**Which of the crystals that contain magnesium reaches the wanted mean nearest-neighbour distance?**

Which of 11 crystals that contain magnesium has a mean nearest-neighbour distance of 2.49 Å, within 0.03 Å? We calculate the mean nearest-neighbour distance one candidate at a time with r2SCAN in VASP.

We already know the mean atomic mass of all candidates, as the following table shows.

| candidate | structure | mean atomic mass (u) |
|---|---|---|
| MgCd3O4 | Cmmm | 53.19 |
| Mg3Ag2P2Te | P4/mmm | 59.78 |
| MgZn2O3 | I4/mmm | 33.84 |
| Mg3CdSeS3 | R3m | 45.06 |
| MgMnO2 | P2_1/m | 27.81 |
| Mg2GaAgSe2S2 | Pmn2_1 | 56.03 |
| Mg2TeSe | R-3m | 63.80 |
| Mg2VGaP4 | I-4 | 36.65 |
| MgSnPb | Fmmm | 116.74 |
| Mg2ZrSnO6 | Fm-3m | 35.45 |
| MgZnCdHgTe4 | Aem2 | 114.14 |

Among crystals that contain magnesium, a higher mean atomic mass mostly goes with a larger mean nearest-neighbour distance, according to earlier results. The search uses this to pick candidates.

Our first calculation, for MgSnPb, yields a mean nearest-neighbour distance of 3.09 Å. Too high. We therefore turn to Mg3Ag2P2Te, whose mean atomic mass is lower at 59.78 u, and obtain 2.80 Å. The result is too high, so we move to a crystal with a lower mean atomic mass: MgZn2O3, with 33.84 u. It gives 2.12 Å. The linear estimate through the last two points is a mean atomic mass of 47.95 u. The nearest candidate still open is Mg3CdSeS3, with 45.06 u. The result is 2.48 Å. This crystal is the one the search looks for, so it ends here.